At which strain along [110] under uniaxial stress does SrSnBi2 (I4/mmm) reach a transverse strain of -0.3 %, to within 0.1 %? This is settled by PBEsol calculations run in VASP. Of all possible settings, only -1.6, -0.8, +0.8 and +1.6 % can be used in a run.

Starting point +1.6 % yields -0.6 %.

With the value too low and the fact that a crystal that is stretched in one direction usually shrinks across it, +0.8 % is the next setting to run. It yields -0.3 %. Close enough to -0.3 %. Done after two runs.